## Which of the caesium-doped crystals has the wanted substitution energy

Let us find, among 10 caesium-doped crystals, one whose substitution energy is 1.644 eV within 0.100 eV. We calculate the candidates one by one with PET-OMat-S in UPET 0.3.1. Here is the change in volume per atom of each candidate, taken from earlier calculations.

| candidate | crystal structure | defect | change in volume (%) |
|---|---|---|---|
| K4ZnAsP | R3m | Cs-doped, cell of 28 atoms | 1.93 |
| BaY2O4 | spinel | Cs-doped, cell of 56 atoms | 0.78 |
| Ba2TiRuO6 | P4/mmm | Cs-doped, cell of 30 atoms | 1.33 |
| K2Na3Br5 | I4/mmm | Cs-doped, cell of 50 atoms | 1.94 |
| BaCaAl8 | Cmmm | Cs-doped, cell of 40 atoms | 0.61 |
| SrAlGaTe4 | I222 | Cs-doped, cell of 28 atoms | 4.94 |
| BaMg2Bi2 | P-3m1 | Cs-doped, cell of 30 atoms | 1.43 |
| KNaTiF6 | F-43m | Cs-doped, cell of 36 atoms | 2.49 |
| Ba2NaOsO6 | Fm-3m | Cs-doped, cell of 40 atoms | 1.37 |
| BaCu2O2 | I4_1/amd | Cs-doped, cell of 30 atoms | 2.21 |

Among caesium-doped crystals, a larger change in volume per atom has mostly gone with a lower substitution energy in earlier results, which tells us where to look.

The first candidate is Cs-doped Ba2TiRuO6. Its substitution energy comes out as 4.145 eV. Too high a result points to a larger change in volume per atom, and Cs-doped KNaTiF6, at 2.49 %, is calculated next, yielding 0.096 eV. Using a linear estimate through the last two points, we aim for a change in volume per atom of about 2.05 %. That leads us to Cs-doped K2Na3Br5, with 1.94 %, and the result is 0.305 eV. Since the result is too low, Cs-doped Ba2NaOsO6 comes next. Its change in volume per atom of 1.37 % is smaller. The calculation gives 3.080 eV. A linear estimate from the last two results suggests a change in volume per atom of roughly 1.66 %. We take Cs-doped BaMg2Bi2, whose change in volume per atom of 1.43 % is nearest, and get 1.586 eV. The result is close enough, so the search can stop here with this crystal.